## Picking a crystal by effective hole mass among crystals that contain tin

Task: among 11 crystals that contain tin, find one with an effective hole mass of 0.718 mₑ, within 0.070 mₑ. Each candidate is calculated separately with PBEsol in VASP.

Before starting, look at the minimum direct gap of the candidates, which earlier calculations provide:

| candidate | structure | minimum direct gap (eV) |
|---|---|---|
| La2Sn2O7 | Fd-3m | 2.83 |
| Mg3Zn2SnO6 | Cm | 1.64 |
| Si2SnC3 | P6_3mc | 2.38 |
| HfSnPb3O7 | I4mm | 2.05 |
| ZrSnPb2O6 | I4/m | 2.35 |
| Ge4SnC | P2_1 | 0.47 |
| Sn2SO3 | R-3m | 1.84 |
| Cd2Ag4GeSnS8 | Pm | 0.36 |
| Sc2SnPbO6 | Pmm2 | 1.26 |
| TiSiSn2O8 | P3m1 | 3.02 |
| Cs2GeSnCl6 | P4/m | 0.50 |

To pick the next candidate, we use a trend seen in earlier results for crystals that contain tin: a larger minimum direct gap mostly comes with a larger effective hole mass. As a first candidate, Ge4SnC gives 0.158 mₑ. That is too low, so the next candidate should have a larger minimum direct gap: Cs2GeSnCl6, with 0.50 eV. It gives 0.064 mₑ. Moving to Cs2GeSnCl6 took the value away from the target. Since minimum direct gap does not tell the whole story, the search continues. With the value below the target, Sc2SnPbO6 is chosen for its larger minimum direct gap of 1.26 eV. It yields 0.717 mₑ. The search among the candidates therefore ends with this crystal, whose result lies within the tolerance.